## Finding the biaxial strain in the (110) plane at which BaSrZr2O6 (P4/mmm) reaches a chosen minimum direct gap

Using GPAW with HSE06@PBE, several runs were made to find the biaxial strain in the (110) plane at which BaSrZr2O6 (P4/mmm) has a minimum direct gap of 5.24 eV, allowing a difference of 0.01 eV. For the relaxation of the crystal structures, PBE was used, a different method from the one behind these values. Only a fixed set of settings is available for the runs, namely -2.4, -1.6, -0.8 and 0 %.

The value at 0 %, the first setting tried, is 5.39 eV. Since the first result was too high and it came from the setting at the very end of the range, the search had to move in the only direction left. This led to -1.6 %, which gave 5.30 eV. The last two results suggest, using a straight line, that the target lies at about -2.67 %. The run at -2.4 %, the nearest available setting, gives 5.24 eV. This meets the target of 5.24 eV within the tolerance, and the search ends.